The task is to find the biaxial strain in the (100) plane that gives HfSi2Ge4SnO16 (Cm) a volume per atom of 9.36 Å³ within 0.02 Å³. Each run is a PBEsol calculation in VASP. The set of possible settings is fixed: -3, -2, -1 and 0 %.

The first run, at 0 %, gives 9.72 Å³. So far the value is too high. The next setting follows from the fact that stretching a crystal usually gives it more volume, which points to -2 %. Its result is 9.48 Å³.

From the last two runs, a linear estimate lands at about -3.0 %. At -3 %, the closest setting available, the result is 9.36 Å³. That meets the target within the tolerance, and the search ends there.